## NaLaTi2O6 (P4/mmm): reaching a target transverse strain by varying the strain along [110] under uniaxial stress

We want to find the strain along [110] under uniaxial stress at which the transverse strain of NaLaTi2O6 (P4/mmm) reaches 0.47 %, within 0.04 %. To answer this, we run MACE-MPA-0 calculations in MACE. Keep in mind that runs are possible at -1.6, -0.8, +0.8 and +1.6 % and at no other settings.

We start with +1.6 % and obtain -0.42 %. The result is too low. Physics helps with the next choice here: a crystal that is stretched in one direction usually shrinks across it. Following this, we move to -0.8 %, which gives 0.22 %. If we draw a straight line through the last two results, it meets the target near -1.74 %. We therefore run at -1.6 %, the closest available setting, and obtain 0.45 %. So -1.6 % is the answer, with a value of 0.45 %. We needed three runs to reach it.

The table below lists all the runs described above, in the order in which they were carried out.

```
strain (%)  transverse strain (%)
1.6                         -0.42
-0.8                         0.22
-1.6                         0.45
```